Using SIESTA with revPBE, a series of runs for AlInO3 (cubic perovskite) was made to locate the pressure that gives a change in volume per atom of −4.27 % to within 0.20 %. At 2, 4, 6 and 8 GPa, and at no other setting, runs could be performed.

At 4 GPa, the initial value is −2.19 %. This is above the target, and since a single run does not show which direction to take, a second run follows at 2 GPa, giving −1.12 %. Joining the last two runs by a straight line gives an estimate of about 7.9 GPa, and the closest setting that can be used, 8 GPa, gives −4.17 %. Since this is within the tolerance, no further runs are needed, and the search is complete after three runs.